The target is a density of 8.49 g/cm³ for WSiC2 (P3m1), with a tolerance of 0.02 g/cm³. We vary the biaxial strain in the (0001) plane and compute each setting with PBEsol in the unnamed plane-wave code. Runs are possible only at -3.6, -2.4, -1.2 and 0 %, and the search therefore stays within this set.

At −1.2 %, the first calculation yields 8.65 g/cm³. So far the value is too high. We know that stretching a crystal usually lowers its density. The next run therefore uses 0 % and returns 8.50 g/cm³. The value falls within the tolerance. We stop the search.